The question was at which biaxial strain in the (0001) plane the in-plane stress of Ga3InTeSe3 (P3m1) comes to −0.9 GPa, within 0.2 GPa. We answered it with r2SCAN+rVV10 calculations in the unnamed code. Calculations are available only at -1.5, -0.75, +0.75 and +1.5 %.

A first calculation at +0.75 % yielded 0.8 GPa. So far the result is too high. It is known that more stretching needs more tensile stress. The search therefore moves to −1.5 %. There the value is −1.7 GPa. A linear estimate from the last two runs places the target near −0.78 %. We used the nearest available setting, −0.75 %, and obtained −0.8 GPa. This lies within the tolerance of the target value. No further runs are needed.

All runs are collected in the following table in chronological order.

\begin{tabular}{lr}
\hline
strain (\%) & in-plane stress (GPa) \\
\hline
0.75 & 0.8 \\
-1.5 & -1.7 \\
-0.75 & -0.8 \\
\hline
\end{tabular}